# Screening films that contain aluminium for a given electron affinity

Which of 14 films that contain aluminium has an electron affinity of 4.12 eV, within 0.07 eV? To answer this, I calculated the electron affinity of one candidate after another with PBE in GPAW.

The band gap of each candidate is known from earlier calculations and is listed below.

| candidate | crystal structure | film | band gap (eV) |
|---|---|---|---|
| AlAgO2(11-20) | R-3m | 8.7 Å | 1.396 |
| AlB2P3(110) | Cmc2_1 | 15.5 Å | 1.005 |
| AlIn2As3(11-20) | P3m1 | 8.5 Å | 1.084 |
| Al2GaIn2As5(010) | Cm | 4.2 Å | 1.721 |
| Al3SbAs2(11-20) | P3m1 | 8.3 Å | 0.941 |
| AlBN2(11-20) | P3m1 | 7.2 Å | 2.441 |
| Al2GaAs3(100) | I-4m2 | 4.1 Å | 1.793 |
| AlB2N3(100) | Imm2 | 8.2 Å | 2.430 |
| Al2O3(10-11) | R-3c | 6.0 Å | 4.779 |
| Al2AsP(11-20) | R3m | 9.9 Å | 0.897 |
| Al3BP4(010) | Cm | 7.4 Å | 1.603 |
| YAlN2(11-20) | R3m | 3.4 Å | 1.280 |
| ScAlN2(100) | C2/m | 19.7 Å | 1.037 |
| AlGa3Bi2As2(010) | Cm | 10.8 Å | 0.444 |

I picked the next candidate using a trend seen in earlier results for films that contain aluminium, where those with a larger band gap mostly have a smaller electron affinity. The electron affinity of AlB2N3(100), the first candidate, is 3.22 eV. To raise the result, I turned to AlIn2As3(11-20), which has a smaller band gap of 1.084 eV. Its result is 3.99 eV. A straight line through the last two results puts the target at a band gap of about 0.857 eV. Of the remaining candidates, Al2AsP(11-20) comes nearest (0.897 eV), and it gives 4.58 eV. To bring the result down, I turned to ScAlN2(100), which has a larger band gap of 1.037 eV. Its result is 3.02 eV. Since the result falls short of the target, the next candidate has a smaller band gap. I took Al3SbAs2(11-20) (0.941 eV) and obtained 4.16 eV. This crystal is therefore the one I was looking for.